Tuning the mean nearest-neighbour distance of RhGe (P2_13) by thickness of a film with (001) faces

The target is a mean nearest-neighbour distance of 2.4708 Å for RhGe (P2_13), with a tolerance of 0.0003 Å. The thickness of a film with (001) faces is varied between runs, each calculated with PET-OMAD-S in UPET 0.3.1. At settings other than 4.8, 7.3, 9.7 and 12.1 Å, no runs could be done.

The first run, at 9.7 Å, gives 2.4716 Å. Being too high, the result calls for a change of setting whose direction is not yet known. The run at 4.8 Å gives 2.4623 Å.

Between 4.8 Å and 9.7 Å the result passes the target. A run at the intermediate setting 7.3 Å gives 2.4709 Å. At 7.3 Å the value is 2.4709 Å, which satisfies the target. In all, three runs were required.